Among 13 crystals of space group P2/m, the one with a density of states near the Fermi level of 0.264 states/eV per atom, within 0.030 states/eV per atom, is sought. The density of states near the Fermi level is calculated with LDA in GPAW for one candidate at a time. Prior to these calculations, all structures were relaxed with PBE.

Known values of the mean atomic mass for the candidates are collected in the table below.

```
candidate   mean atomic mass (u)
Co5Ru                       66.0
RuMoTe2Se2                 101.7
Ti3Al2Ga                    44.5
Co3NiTe4                    93.2
TaNbMo2                    116.4
BaCaCd4Sb4                 111.4
Fe2CoPt                     91.4
Co3PtTe4                   110.3
FeCoNi                      57.8
Fe2CoPd                     69.3
Fe2NiPt                     91.4
Zn3Pt4Ge3                  119.4
Co3CuTe4                    93.8
```

The choice of candidates is guided by earlier results for crystals of space group P2/m, in which a higher mean atomic mass mostly goes with a lower density of states near the Fermi level.

For Co5Ru, the first candidate, the calculated density of states near the Fermi level is 1.579 states/eV per atom. The last result exceeds the target. A candidate with a higher mean atomic mass is therefore calculated: Zn3Pt4Ge3 (119.4 u), which yields 0.278 states/eV per atom. The target is met by Zn3Pt4Ge3, with a value of 0.278 states/eV per atom. The search required two runs.